This section records a search for the share of Ti replaced by Pd that brings the distance to the site's neighbours of TiO2 (I4_1/amd) to 1.9778 Å, with a tolerance of 0.0004 Å. All runs use r2SCAN+rVV10+SOC in the unnamed code. Calculations are available only at the following settings: 0, 5.56, 10 and 25 %.

At 5.56 %, the first run yields 1.9770 Å. Too low so far. To find out which way to move, a second run is made at 0 %, and it yields 1.9473 Å. The step went the wrong way. A run on the other side, at 10 %, yields 1.9780 Å. The search ends at 10 %, where the value of 1.9780 Å meets the target of 1.9778 Å.

The complete record of these runs follows, arranged in the order in which they were performed.

| share replaced (%) | mean distance to neighbours (Å) |
|---|---|
| 5.56 | 1.9770 |
| 0 | 1.9473 |
| 10 | 1.9780 |